To find the biaxial strain in the (001) plane at which SiGeC14 (Imm2) has a density of 4.008 g/cm³ (within 0.010 g/cm³), I ran GFN1-xTB calculations in tblite. Runs are restricted to the following settings: -1.5, 0, +1.5 and +3 %.

A first calculation at +3 % returns 3.779 g/cm³. So far the value is too low. The next setting follows from the fact that stretching a crystal usually lowers its density, which points to +1.5 %. Its result is 3.855 g/cm³.

A straight line through the last two runs reaches the target at about -1.5 %. The nearest available setting is -1.5 %, which gives 4.015 g/cm³. This is close enough to 4.008 g/cm³, and the search ends after three runs.